The task was to find the pressure at which the lattice parameter c of TaNb2N3 (C2/m) reached 6.1665 Å, within 0.0040 Å. This was answered with calculations using r2SCAN in VASP. Calculations were possible only at 0, 5, 10 and 15 GPa, so the search was restricted to these settings.

Starting at 0 GPa, the calculation returned 6.2225 Å. So far the value had been too high. It is established that pressure usually shortens the lattice parameters, so 5 GPa was chosen for the next run, and it gave 6.1942 Å. The last two runs, joined by a straight line, pointed to about 9.9 GPa. The next run was therefore made at 10 GPa, the nearest available setting, and gave 6.1686 Å. With this result inside the tolerance, the search was complete after three runs.